Search over strain along [001] under uniaxial stress for a target mean nearest-neighbour distance in SiGe3 (P-4m2)

Task for SiGe3 (P-4m2): tune the strain along [001] under uniaxial stress until the mean nearest-neighbour distance hits 2.454 Å, within 0.001 Å. All runs use PBE in GPAW. The setup allows runs at 0, +1.5, +3 and +4.5 % and at no other settings.

At +3 % the calculation returns 2.465 Å. We know that stretching a crystal usually moves its atoms apart. With the value too high, the next setting is 0 %, and it returns 2.452 Å. The runs at 0 % and +3 % enclose the target. At +1.5 %, between the two, we obtain 2.458 Å. Between the neighbouring settings 0 % and +1.5 %, the result passes 2.454 Å, but neither run lands within the tolerance. The closest setting is 0 % with 2.452 Å. A linear estimate places the target at roughly +0.5 %.